We search 16 films that contain aluminium for a crystal whose electron affinity is 5.042 eV to within 0.060 eV. Each candidate is calculated separately with PBE+D3(BJ), using GPAW. Before these calculations, all structures were relaxed with a different method, PBE. The following table collects the band gap of the candidates, as obtained in earlier calculations.

| candidate | crystal structure | film | band gap (eV) |
|---|---|---|---|
| Al2Ga2BiSb2P(11-20) | – | 9 Å, P at the surface | 0.6 |
| GaAlP2(11-20) | R3m | 5.8 Å | 0.5 |
| AlGa2Sb2As(100) | Imm2 | 8.6 Å | 0.5 |
| AlGaO3(100) | C2/m | 17.7 Å | 3.0 |
| Al3Sb2As(11-20) | P3m1 | 8.6 Å | 0.9 |
| Al4SbAsP2(010) | Cm | 10.1 Å | 0.7 |
| AlSb(110) | zinc blende | 13.2 Å | 0.7 |
| Al3GaAs3P(010) | Cm | 10.0 Å | 0.9 |
| AlGaInAs3(11-20) | P3m1 | 8.3 Å | 1.2 |
| AlGa2SbAs2(11-20) | P3m1 | 4.2 Å | 1.5 |
| AlInO3(001) | C2/m | 5.9 Å | 1.0 |
| Al5B5As2N8(11-20) | – | 7 Å, As at the surface | 1.4 |
| Al2O3(100) | C2/m | 5.8 Å | 4.2 |
| AlGaBiSb(11-20) | – | 9 Å, Bi at the surface | 0.6 |
| AlInP2(11-20) | R3m | 6.1 Å | 0.7 |
| Al2Ga2InAs2P3(010) | Cm | 8.0 Å | 1.3 |

For films that contain aluminium, earlier results suggest that the electron affinity is mostly smaller where the band gap is larger. We use this as a guide.

The search begins with Al2Ga2BiSb2P(11-20), for which the electron affinity is 4.155 eV. The result lies below the target, so we pick GaAlP2(11-20), whose band gap of 0.5 eV is smaller. Its result is 5.039 eV. This crystal therefore meets the target of 5.042 eV, and the search is complete.